Screening crystals that contain hafnium for a set formation energy

Which of 11 crystals that contain hafnium has a formation energy of -3.32 eV/atom, within 0.10 eV/atom? We calculate the formation energy with r2SCAN in VASP, one candidate at a time.

Earlier calculations provide the mean nearest-neighbour distance of every candidate, as listed here.

```
candidate   structure  mean nearest-neighbour distance (Å)
ZrHf2AsC          R3m                                 2.46
HfZn2SnO6          R3                                 2.00
Hf2TaWC4         C2/m                                 2.24
ZrHfCN           P3m1                                 2.30
HfTa2C3        P2_1/m                                 2.25
ZrHfO4         Pmn2_1                                 2.09
Zr3HfNb4N8      P-6m2                                 2.23
HfReSi          P-62m                                 2.57
HfV3O8           C222                                 1.92
HfNiRuSi2        Cccm                                 2.40
Hf3TiO8          Amm2                                 1.99
```

Earlier results for crystals that contain hafnium show that those with a larger mean nearest-neighbour distance mostly have a higher formation energy as well. We use this to guide the choice among the candidates.

First up is ZrHfCN. Its formation energy is -1.42 eV/atom.

Too high. The next candidate should have a smaller mean nearest-neighbour distance, so we pick Hf3TiO8, with 1.99 Å, and get -3.70 eV/atom.

Drawing a straight line through the last two results, we expect the target near a mean nearest-neighbour distance of 2.04 Å. The closest remaining candidate is HfZn2SnO6, at 2.00 Å, which gives -2.37 eV/atom.

So the search ends without a match. Going by the results so far and the rule that guided the search, the crystal we want should have a mean nearest-neighbour distance between 1.99 Å and 2.00 Å, but none of the untried candidates falls in that range. The closest result was that of Hf3TiO8, at -3.70 eV/atom.